# Search over biaxial strain in the (001) plane for a target maximum atomic spin moment in FeCo (Cmmm)

At which biaxial strain in the (001) plane does the maximum atomic spin moment of FeCo (Cmmm) come to 2.55 μB, within 0.01 μB? Calculations with PBE in FLEUR MaX-R8.1 give the answer. The crystal structures were relaxed beforehand with a different method, PBEsol. Calculations are available only at the following settings: -3, -2, -1 and 0 %.

The search begins with a run at 0 %. The result is 2.61 μB. The first run was made at an extreme setting, and the result was above the target. Only one side of the range is left to try. With −1 % the value is 2.59 μB.

Drawing a straight line through the last two results, we expect the target at about −3.0 %. The run at −3 %, the nearest setting we can use, gives 2.50 μB. A linear estimate from the last two runs puts the target near −1.9 %. We use the closest available setting, −2 %, and get 2.55 μB. The result lies within the tolerance, and no further runs are needed.